Goal: a lattice parameter a of 2.8216 Å for BN (P-6m2), within 0.0300 Å, by choosing the share of B replaced by Al. Method: rVV10, run in the unnamed plane-wave code. Runs are available only at 0, 16.7, 50, 83.3 and 100 %.

First run: at 16.7 %, the result is 2.6240 Å. Too low so far. We cannot yet tell which way to move. The second run, at 0 %, yields 2.5163 Å.

A linear estimate from the last two runs points to about 47 %. The closest setting we can use is 50 %. The result there is 2.8326 Å. This meets the target. At 50 %, the value is 2.8326 Å. The search took three runs.